A search among crystals of three elements for a given maximum zone-centre phonon frequency without LO shift

The search looks among 9 crystals of three elements for one with a maximum zone-centre phonon frequency without LO shift of 672.87 cm⁻¹ ± 8.00 cm⁻¹. Candidates are calculated one by one with LDA+U in the unnamed plane-wave code.

Earlier calculations already provide the mean nearest-neighbour distance for each candidate. These values are:

```
candidate  structure  mean nearest-neighbour distance (Å)
TiSiO4          Cmmm                                1.808
ZrGeO4         P-4m2                                1.936
YCuO2       P6_3/mmc                                1.922
SiGeO4          Cmmm                                1.792
ZrSiO4          Cmmm                                1.836
SnSiO4          Cmmm                                1.822
YAuO2       P6_3/mmc                                2.049
YAgO2       P6_3/mmc                                2.064
ZnSnO3           R32                                2.012
```

The search draws on a trend seen earlier for crystals of three elements: a larger mean nearest-neighbour distance mostly comes with a lower maximum zone-centre phonon frequency without LO shift.

Candidate 1, SnSiO4, yields 848.15 cm⁻¹. That is too high, so a crystal with a larger mean nearest-neighbour distance comes next: YAuO2, with a mean nearest-neighbour distance of 2.049 Å. It gives 702.37 cm⁻¹. The result exceeds the target. Moving to a larger mean nearest-neighbour distance, we take YAgO2 (2.064 Å), which gives 678.14 cm⁻¹. This crystal fits the requirement within the tolerance, which completes the search after three runs.